### Setting biaxial strain in the (100) plane so that Cs2Au2Br3Cl3 (Fmm2) has the wanted volume per atom

Which biaxial strain in the (100) plane gives Cs2Au2Br3Cl3 (Fmm2) a volume per atom of 34.576 Å³, within 0.080 Å³? Each run is a PBE calculation in GPAW 26.7.0. Runs are limited to -3.6, -2.4, -1.2 and 0 %.

First run at 0 %: 35.133 Å³.

The last result is too high, and stretching a crystal usually gives it more volume. The next run therefore uses -1.2 % and gives 34.575 Å³.

This meets the target within the tolerance, and no further runs are needed.